LaScAl2O6 (Imm2): biaxial strain in the (001) plane needed for a given band gap

Goal: find the biaxial strain in the (001) plane at which the band gap of LaScAl2O6 (Imm2) reaches 3.62 eV, within 0.01 eV. Calculated with PBEsol in VASP 6.6.1. Settings are limited to -1.6, -0.8, 0, +0.8 and +1.6 %. Other values cannot be run.

Initial setting 0 %. Got 3.70 eV. Too high. One run does not show which way to go. Second run at -1.6 %: 3.62 eV. This meets the target of 3.62 eV. Done after two runs.